The target is a cohesive energy of 5.042 eV/atom, with a tolerance of 0.090 eV/atom, among 15 crystals of three elements. Each candidate is calculated in turn with r2SCAN in VASP. The following table lists the known mean atomic mass of each candidate.

| candidate | structure | mean atomic mass (u) |
|---|---|---|
| Li9SbAs2 | Immm | 27.8 |
| CaMgC4 | Cmmm | 18.7 |
| Sr3PbO4 | Pm-3m | 66.8 |
| SiC3N4 | Pm | 15.0 |
| Ca2CdO3 | P-3m1 | 40.1 |
| MgP2O6 | C2/m | 20.2 |
| AlCuO2 | R-3m | 30.6 |
| InAlN2 | P-4m2 | 42.5 |
| Cd2SiO4 | I4/mmm | 45.3 |
| Mg2AsN3 | Cmc2_1 | 27.6 |
| MgSb2O6 | C2/m | 40.4 |
| Al3InAs4 | Pmm2 | 61.9 |
| In2TeS4 | I4/m | 69.4 |
| B6SbP5 | P31m | 28.5 |
| B3Sb2P | Cmc2_1 | 51.2 |

The choice of candidates follows a pattern seen in earlier results for crystals of three elements: a higher mean atomic mass mostly comes with a lower cohesive energy.

Starting with Al3InAs4, the calculation gives 3.648 eV/atom. The result falls short of the target. Moving to a lower mean atomic mass, the next candidate is B6SbP5 (28.5 u), which gives 5.000 eV/atom. That makes it the crystal sought, and the search stops after two runs.